Objective: find the biaxial strain in the (010) plane at which the band gap of ZrMoO5 (Pm) reaches 0.836 eV within 0.030 eV. Each run is a PBEsol calculation in Quantum ESPRESSO. Runs are available only at the following settings: -2, -1, 0, +1 and +2 %.

First run: setting 0 %, result 0.696 eV.
Result too low. To establish the direction, the next run is at +2 %: 0.973 eV.
From a linear estimate the target lies at about +1.0 %. At +1 %, the nearest available setting, the value is 0.833 eV.
The search is terminated: the tolerance is satisfied after three runs.